We want to find the strain along [111] under uniaxial stress at which LiMgSn (half-Heusler) has a volume per atom of 21.474 Å³, to within 0.009 Å³, using PET-OMAD-S in UPET. Runs are only possible at the following settings: 0, +1, +2 and +3 %.

The search begins at +2 %, where the value is 21.595 Å³. Our current value is too high. Physics points the way here: stretching a crystal usually gives it more volume. Following that, we moved to +1 % and obtained 21.531 Å³. From a straight line through the previous two points, the target should lie at roughly +0.1 %. Running at the nearest setting, 0 %, gives 21.472 Å³. With 21.472 Å³ at 0 %, the target of 21.474 Å³ is met, and the search ends after three runs.